## Searching crystals that contain tin for a target formation energy

The target is a formation energy of -0.489 eV/atom, within 0.030 eV/atom. There are 12 crystals that contain tin to choose from. Candidates are calculated one by one, using r2SCAN+D3(BJ) in VASP 6.6.1. The mean atomic mass is already available for all candidates. The table gives it.

| candidate | structure | mean atomic mass (u) |
|---|---|---|
| Sn2Se3S | P3m1 | 84.4 |
| Sn5TeSe8S | P3m1 | 92.3 |
| SnAsBr | P3m1 | 91.2 |
| PtSnSe4 | P2/m | 104.9 |
| Pt2Sn3S10 | C2/m | 71.1 |
| SnPBr | P3m1 | 76.5 |
| Sn3Se4S2 | P-1 | 81.8 |
| Sn4Te3Se5 | P3m1 | 104.4 |
| GeSnSe4 | P2/m | 84.5 |
| WSnSe2S2 | P3m1 | 87.4 |
| ZnGa2SnO6 | P-6m2 | 42.0 |
| ZrSnSe2S2 | P2/m | 72.0 |

The choice is guided by earlier results. In crystals that contain tin, the mean atomic mass and the formation energy mostly rise together. A higher mean atomic mass points to a higher formation energy.

The first candidate is SnAsBr. Its formation energy comes out at -0.317 eV/atom.

The value is too high. The next crystal, Sn2Se3S, has a lower mean atomic mass: 84.4 u. It gives -0.466 eV/atom.

This crystal meets the target of -0.489 eV/atom. The search is complete.